Which of 8 crystals that contain gold gives a transverse speed of sound of 1.51 km/s? We accept results within 0.04 km/s. Calculations use PBEsol in Quantum ESPRESSO 7.5, one candidate at a time. For all candidates, the mean atomic mass is known in advance:

| candidate | structure | mean atomic mass (u) |
|---|---|---|
| AlAu3 | Cu3Au type | 154.47 |
| ZnAlAu | half-Heusler | 96.44 |
| AuSb2 | Pa-3 | 146.83 |
| HfGaAu | half-Heusler | 148.39 |
| Nb7Au | Im-3m | 105.91 |
| LiAu3 | Cu3Au type | 149.46 |
| InAu3 | Cu3Au type | 176.43 |
| GaAu3 | Cu3Au type | 165.16 |

We pick candidates using earlier results for crystals that contain gold. In that group, a higher mean atomic mass mostly means a lower transverse speed of sound.

1. Candidate 1 is InAu3. It gives 1.06 km/s.
2. The value falls short. AlAu3 has a lower mean atomic mass, namely 154.47 u. We calculate it and get 1.30 km/s.
3. Below target. The next choice is HfGaAu, with a lower mean atomic mass of 148.39 u. Its result is 2.12 km/s.
4. From a linear estimate, the target sits at a mean atomic mass of about 152.91 u. LiAu3 (149.46 u) is the closest candidate left. We get 1.51 km/s.

This crystal meets the target of 1.51 km/s within the tolerance. We stop here, after four runs.